The aim is to find the pressure at which the lattice parameter c of Al3Ga4As6P (R3m) reaches 67.95 Å, within 0.08 Å. Calculations with PBEsol in VASP 6.6.1 are used to answer this. Because the runs were restricted to 0, 1.5, 3 and 6 GPa, intermediate settings are not considered here.

Starting at 3 GPa, the calculation returns 67.49 Å. As the result is too low and pressure usually shortens the lattice parameters, the search moves to 0 GPa. That run gives 68.35 Å. A straight line through the last two runs reaches the target at about 1.4 GPa. The nearest available setting is 1.5 GPa, which gives 67.90 Å. This lies within the tolerance, and the search ends.